This section finds the pressure that gives HfSnPb2O6 (P4/mmm) a mean nearest-neighbour distance of 2.144 Å. The tolerance is 0.003 Å. r2SCAN calculations in VASP 6.6.1 are used. Calculations can be done at 0, 5, 10, 15 and 20 GPa only.

The search begins at 0 GPa, which gives 2.211 Å.

The value so far is too high. Since pressure usually brings the atoms closer together, the next setting is 5 GPa. It gives 2.192 Å.

That moved toward the target but fell short. At 10 GPa, further on, the result is 2.175 Å.

From a straight line through the last two points, the target lies at about 19.1 GPa. The run at 20 GPa gives 2.146 Å.

This value is within the tolerance of the target. The search took four runs in total.